## Dependence of the Fermi velocity of Zn (hcp) on the biaxial strain in the (11-20) plane and choice of a working point

We look for the biaxial strain in the (11-20) plane that brings the Fermi velocity of Zn (hcp) to 14.57 ×10⁵ m/s within 0.08 ×10⁵ m/s, calculating with r2SCAN in the unnamed plane-wave code. Calculations are available only at the following settings: 0, +1.5, +3 and +4.5 %.

Run 1 is made at 0 %. It gives 15.25 ×10⁵ m/s.

The value obtained at the extreme setting used first is too high. This leaves only the settings on one side to be examined, beginning with +1.5 %, for which the calculation gives 15.02 ×10⁵ m/s.

A linear estimate from the last two points puts the target near +4.4 %, so the run is made at +4.5 %, the closest setting available, and gives 13.57 ×10⁵ m/s.

Assuming a straight-line dependence through the last two runs, the target would be met at about +2.4 %. At +3 %, the nearest available setting, the result is 14.54 ×10⁵ m/s.

The deviation from the target is now within the tolerance. The search therefore ends after four runs.